# Screening crystals of space group P4/mmm that contain fluorine for a target Debye temperature

This section follows a search through 12 crystals of space group P4/mmm that contain fluorine for a Debye temperature of 431 K, with a tolerance of 10 K, where each candidate was calculated in turn with PET-OMAD-S in UPET. For each candidate, the volume per atom is already known from previous calculations and is shown below.

```
candidate	volume per atom (Å³)
TiSF2	17.39
BaPbF4	18.22
Cs2HF	27.70
CaPbF4	15.15
Na2HF	13.05
SrPbF4	16.52
K2HF	19.91
BaSrF4	17.65
RbKF2	20.56
CaCdF4	13.17
HfSF2	20.39
CsRbF2	24.37
```

For crystals of space group P4/mmm that contain fluorine, previous results indicate that the Debye temperature is mostly lower when the volume per atom is larger, and the search made use of this.

The search begins with SrPbF4, which gives a Debye temperature of 263 K. Since the result lies below the target, the next candidate has a smaller volume per atom. It is Na2HF, at 13.05 Å³, and it gives 497 K. A linear estimate from the two latest results places the target near a volume per atom of 14.03 Å³, so CaCdF4, whose volume per atom of 13.17 Å³ is the closest among those remaining, is next. It gives 377 K. No untried candidate lies in the range where the search now points. The results so far, read together with the guiding rule, indicate a volume per atom between 13.05 Å³ and 13.17 Å³ for the wanted crystal, and every candidate not yet computed lies outside it. The search therefore concludes here, with CaCdF4 at 377 K as the closest result.